Effect of strain along [111] under uniaxial stress on the longitudinal speed of sound of InP (zinc blende)

Calculations with PBEsol in Quantum ESPRESSO 7.5 locate the strain along [111] under uniaxial stress that brings the longitudinal speed of sound of InP (zinc blende) to 4.76 km/s, within 0.01 km/s. Results are available solely for -2.4, -1.2, 0, +1.2 and +2.4 %.

Initially, at 0 %, the value is 4.79 km/s. As the value is too high and the trend unknown, a second run at −1.2 % yields 4.82 km/s. A straight line through the last two runs reaches the target at about +1.2 %, and the nearest available setting, +1.2 %, gives 4.76 km/s. As this lies within the tolerance, no further runs are needed. The search took three runs.